## Adjusting the biaxial strain in the (0001) plane until Si3Ge (P3m1) has the required minimum direct gap

Goal: find the biaxial strain in the (0001) plane at which Si3Ge (P3m1) has a minimum direct gap of 1.61 eV (±0.03 eV). All runs used HSE06 in PySCF. The structures were relaxed with PBEsol beforehand. Runs are only available at -1.6, -0.8, 0, +0.8 and +1.6 %.

At 0 % the result is 1.45 eV. That is too low, and one run doesn't tell which way to go, so I tried +0.8 %: 1.30 eV.

A linear estimate from the last two runs points to about −0.85 %, so I ran the nearest setting, −0.8 %: 1.59 eV. That is close enough, so the search stops after three runs.